Using tblite with GFN1-xTB, several runs were made to find the biaxial strain in the (110) plane at which GaAlAs2 (P-4m2) has a mean nearest-neighbour distance of 2.4617 Å, allowing a difference of 0.0020 Å. Calculations can only be carried out at the following settings: -3, -1.5, 0, +1.5 and +3 %.

The search starts at 0 %, where the result is 2.4399 Å.

The current result is too low. From physics it is known that stretching a crystal usually moves its atoms apart. Following this, the next run used +3 % and gave 2.4613 Å.

The result is within the tolerance, so the search is complete after two runs.